At which strain along [0001] under uniaxial stress does the density of CoRh (R-3m) come to 11.06 g/cm³, within 0.01 g/cm³? Calculations with PBEsol in VASP answer this. Runs are available only at the following settings: -0.8, 0, +0.8 and +1.6 %.

The first run, at +0.8 %, gives 10.95 g/cm³. So far the result is too low. It is known that stretching a crystal usually lowers its density, which points the search toward 0 %. That run gives 11.00 g/cm³.

From a straight line through the two latest results, the target should be reached at roughly -0.96 %. At -0.8 %, the nearest setting available, the result is 11.06 g/cm³. This result is close enough to the target of 11.06 g/cm³, and the search stops after three runs.